Selecting from crystals of space group P2_1/m that contain sulfur by density

Using VASP 6.6.1 with PBE+D3(BJ), we calculate the density of one candidate at a time until one of the 11 crystals of space group P2_1/m that contain sulfur comes within 0.1 g/cm³ of 7.6 g/cm³. We do know one thing in advance: the mean atomic mass of each candidate, listed below.

| candidate | mean atomic mass (u) |
|---|---|
| ReSnS4 | 72.2 |
| Bi2TeSeS | 131.3 |
| As2SeSBr2 | 70.1 |
| Mo2Se3S | 76.8 |
| Ga2SeS | 62.6 |
| Mo2SeS3 | 61.2 |
| In2SeS | 85.2 |
| SnSeS | 76.6 |
| AgSO3 | 37.6 |
| ReMoSe2S2 | 84.0 |
| WMoS4 | 68.0 |

Earlier results for crystals of space group P2_1/m that contain sulfur suggest a trend: a higher mean atomic mass usually comes with a higher density. The choice of candidates follows this trend.

1. The first candidate is Ga2SeS, and its density comes out as 4.7 g/cm³.
2. The result is below the target, so the next candidate should have a higher mean atomic mass. We take In2SeS, whose mean atomic mass is 85.2 u, and get 5.8 g/cm³.
3. A linear estimate from the last two results points to a mean atomic mass near 122.2 u. The closest remaining candidate is Bi2TeSeS (131.3 u), which gives 7.5 g/cm³.

This result agrees with 7.6 g/cm³ within the tolerance, and the search ends with this crystal after three runs.